For GaAlN2 (P-4m2), the question is which biaxial strain in the (110) plane yields a density of 4.491 g/cm³ within 0.010 g/cm³. Calculations with PET-OMat-S, carried out in UPET 0.3.1, provide the answer. It should be kept in mind that the calculations were restricted to -1.5, 0, +1.5 and +3 %.

The first run, at 0 %, gives 4.627 g/cm³.

The current value is too high, and the physics offers a clear guide here: stretching a crystal usually lowers its density. Following this, the search turns to +1.5 %, where the value is 4.558 g/cm³.

The last two runs, joined by a straight line, point to roughly +3.0 %. At +3 %, the closest setting available, the value is 4.497 g/cm³.

This meets the target of 4.491 g/cm³ within the tolerance, which concludes the search after three runs.

All runs mentioned in this section appear in the table below, listed chronologically.

| strain (%) | density (g/cm³) |
|---|---|
| 0 | 4.627 |
| 1.5 | 4.558 |
| 3 | 4.497 |